This memo describes a search among 10 crystals that contain indium for a crystal whose effective hole mass is 0.614 mₑ, within 0.040 mₑ. Each candidate is calculated in turn with r2SCAN in VASP 6.6.1. The following table gives the band gap of the candidates, based on earlier calculations.

| candidate | band gap (eV) |
|---|---|
| GaInS2 (I222) | 0.35 |
| Sc6AlInN8 (Pmm2) | 0.81 |
| GaIn4BAs3P3 (Cm) | 0.56 |
| LaInO3 (Pnma) | 3.48 |
| Al2In3Sb5 (C2) | 0.79 |
| Al3InAs2P2 (P1) | 1.81 |
| MgIn4CdS8 (F-43m) | 2.09 |
| AlGaIn8As10 (Cm) | 0.31 |
| Sc2AlInN4 (P4mm) | 0.60 |
| ScAl2InSe6 (Cm) | 1.32 |

The selection is guided by a trend seen in earlier results for crystals that contain indium: a larger band gap mostly comes with a larger effective hole mass. We start with GaIn4BAs3P3, which gives 0.106 mₑ. The result is below the target. We therefore move to a crystal with a larger band gap, namely MgIn4CdS8 (2.09 eV), which gives 1.131 mₑ. A linear estimate from the last two results places the target near a band gap of 1.32 eV. The closest remaining candidate is ScAl2InSe6 (1.32 eV), which gives 1.115 mₑ. This is too high, so the next candidate has a smaller band gap: Sc2AlInN4, whose band gap is 0.60 eV. It gives 0.618 mₑ. The result lies within the tolerance, which makes this the crystal the search set out to find.